Screening crystals that contain hydrogen for band gap

To find which of 12 crystals that contain hydrogen has a band gap of 5.9 eV within 0.2 eV, candidates are calculated singly with HSE06@PBE in GPAW. Geometries were taken from a prior relaxation with r2SCAN+D3(BJ).

Below, each candidate is listed with its known mean atomic mass.

| candidate | structure | mean atomic mass (u) |
|---|---|---|
| PHF2 | P2_12_12_1 | 17 |
| HBr | Cmc2_1 | 40 |
| ZnCdH4O4 | P2/m | 25 |
| LiHO | P4/nmm | 8 |
| Mg2H2O3 | P-3m1 | 14 |
| AlHO2 | Cmc2_1 | 15 |
| TeH3CCl3 | P2_1/c | 31 |
| HSe | P4_12_12 | 40 |
| H2O | I4_1/amd | 6 |
| HCl | I4mm | 18 |
| SnH4N2F2 | C2/m | 21 |
| Si2H2O3 | R-3 | 15 |

For crystals that contain hydrogen, earlier results link the mean atomic mass to the band gap: where the mean atomic mass is higher, the band gap is mostly smaller. The choice of candidates follows this.

A first calculation for LiHO yields 6.2 eV. This is too high, so a crystal with a higher mean atomic mass is next: Mg2H2O3, at 14 u. It gives 6.0 eV. This is the crystal that was looked for, and the search ends.